### Finding the pressure that gives NaZn2TlF6 (Pmm2) a desired lattice parameter b

The aim here is to find the pressure at which NaZn2TlF6 (Pmm2) has a lattice parameter b of 8.07 Å to within 0.01 Å. We address this with PBE in SIESTA 5.4.2. Runs are available at 0, 2.5, 5 and 7.5 GPa and at no other settings.

Our first calculation was done at 0 GPa. It yields 8.27 Å.

The value so far is too high. Since pressure usually shortens the lattice parameters, the next run moved to 5 GPa, which gave 8.07 Å. This meets the target of 8.07 Å within the tolerance, which concludes the search.